# Screening crystals that contain cobalt by mean nearest-neighbour distance

Which of 16 crystals that contain cobalt has a mean nearest-neighbour distance of 2.0390 Å, within 0.0100 Å? The mean nearest-neighbour distance is calculated with PET-OMat-S in UPET, one candidate at a time. Already available is the mean atomic mass of every candidate, as shown below.

```
candidate             mean atomic mass (u)
TaAlCoRu (P4mm)                         92
TaAlCoPt (P4mm)                        115
Ti4FeCo3 (Im-3m)                        53
Al2CoCu (Cmme)                          44
Ta8Co3Ni (P422)                        140
Co3Ni (Cu3Au type)                      59
Co2NiCu (P3m1)                          60
CoNiPt (P3m1)                          104
CoNiRu6Si4 (Pm)                         70
CoNiSi2 (P2_1/m)                        43
CoNiPtRu (Pmmm)                        103
Al3CoCuRu (Amm2)                        51
Na2CoGeO4 (P-3m1)                       30
Ta4AlCo8Ag3 (I4/mmm)                    97
Ta3NbCo8 (P3m1)                         92
FeCo3Ni3Pd (P-4m2)                      64
```

The search draws on a trend seen earlier for crystals that contain cobalt: a higher mean atomic mass mostly comes with a larger mean nearest-neighbour distance.

The first candidate is Ta3NbCo8, with a mean nearest-neighbour distance of 2.4964 Å.

To bring the value down, Na2CoGeO4 is chosen for its lower mean atomic mass of 30 u. It yields 2.0320 Å.

With this result the crystal in question is found, after two runs.